Target: lattice parameter c of Ga2BiAs (P-4m2) equal to 3.1415 Å, tolerance 0.0020 Å. Variable: pressure. Method: PBEsol. Program: the unnamed code. Runs are available only at the following settings: 0, 0.5, 1, 1.5 and 2 GPa.

Run 1, at 1.5 GPa: 3.1326 Å.

The current result is too low. It is known that pressure usually shortens the lattice parameters. Accordingly, 0.5 GPa is chosen next. Result: 3.1534 Å.

Assuming a linear dependence between the last two runs gives 1.07 GPa. The closest setting available, 1 GPa, yields 3.1427 Å.

The search is terminated: the tolerance is satisfied after three runs.

Summary of all runs, in the order carried out:

| pressure (GPa) | c (Å) |
|---|---|
| 1.5 | 3.1326 |
| 0.5 | 3.1534 |
| 1 | 3.1427 |